## Determination of the biaxial strain in the (001) plane at which ScAlCu2O4 (C2/m) attains a specified mean nearest-neighbour distance

At what biaxial strain in the (001) plane does the mean nearest-neighbour distance of ScAlCu2O4 (C2/m) reach 1.878 Å, within 0.001 Å? Calculations with PBEsol in SIESTA are used to answer this. The settings open to calculation are restricted to 0, +0.5, +1 and +1.5 %.

The first calculation, at +0.5 %, yields 1.882 Å.

Given that stretching a crystal usually moves its atoms apart, a value that is too high points towards 0 %. The run at that setting gives 1.877 Å.

The result meets the target within the tolerance, and the search stops here, after two runs.